### Looking through crystals of space group C2/m for the right formation energy

Which of these 15 crystals of space group C2/m has a formation energy of -2.83 eV/atom, within 0.10 eV/atom? I calculated the formation energy one candidate at a time with r2SCAN in VASP.

The candidates, with their mean atomic mass, which is known already:

```json
[
  {"candidate": "Ba2LaRuO6", "mean atomic mass (u)": 61.06},
  {"candidate": "Hf4ZnPt", "mean atomic mass (u)": 162.40},
  {"candidate": "LaCN", "mean atomic mass (u)": 54.98},
  {"candidate": "W6C5", "mean atomic mass (u)": 105.74},
  {"candidate": "MnFe3", "mean atomic mass (u)": 55.62},
  {"candidate": "ZnSn2Pb3Te6", "mean atomic mass (u)": 140.83},
  {"candidate": "Sr2HfTiO6", "mean atomic mass (u)": 49.76},
  {"candidate": "TlAu3S2", "mean atomic mass (u)": 143.23},
  {"candidate": "Zr6CN5", "mean atomic mass (u)": 52.45},
  {"candidate": "ZrO2", "mean atomic mass (u)": 41.07},
  {"candidate": "Ca2TaBiO6", "mean atomic mass (u)": 56.61},
  {"candidate": "HfNb2N3", "mean atomic mass (u)": 67.72},
  {"candidate": "Zr2NbWC4", "mean atomic mass (u)": 63.40},
  {"candidate": "InCu2", "mean atomic mass (u)": 80.64},
  {"candidate": "BiSbTe4", "mean atomic mass (u)": 140.19}
]
```

Past results on crystals of space group C2/m point one way. A higher mean atomic mass usually comes with a higher formation energy, and that helps decide what to try.

The first run is for Hf4ZnPt: -0.52 eV/atom.

The result is above the target, so the next candidate should have a lower mean atomic mass. InCu2 has 80.64 u and comes out at 0.05 eV/atom.

With InCu2, the result moved off target despite its mean atomic mass. The search goes on. Since the value is too high, ZrO2 is calculated next for its lower mean atomic mass of 41.07 u. The result is -3.71 eV/atom.

A linear estimate from the two most recent results suggests a mean atomic mass of approximately 50.33 u. The nearest remaining candidate is Sr2HfTiO6, with 49.76 u, which yields -3.61 eV/atom.

The result is below the target, so the next candidate should have a higher mean atomic mass. HfNb2N3 has 67.72 u and comes out at -1.49 eV/atom.

The last two results, joined by a straight line, point to a mean atomic mass of about 56.37 u. Among the candidates left, Ca2TaBiO6 is nearest, with 56.61 u, and gives -2.77 eV/atom.

That is the one. Finished after six runs.